### Finding the strain along [100] under uniaxial stress at which LiBeAs (P4/nmm) reached a chosen density

This search looked for the strain along [100] under uniaxial stress that gave LiBeAs (P4/nmm) a density of 3.70 g/cm³, within 0.01 g/cm³. The density was calculated with LDA, using GPAW 26.7.0. Runs were possible only at the settings -2, -1, 0, +1 and +2 %, so the calculations were limited to these values.

A first run was made at 0 %. It gave 3.65 g/cm³.

At this point the value was too low. From physics, stretching a crystal usually lowers its density. Following this, -1 % was run next and gave 3.68 g/cm³.

A linear estimate based on the last two runs gave about -1.7 %. The run at the nearest available setting, -2 %, gave 3.71 g/cm³.

This result was close enough to the target of 3.70 g/cm³, and the search was stopped after three runs.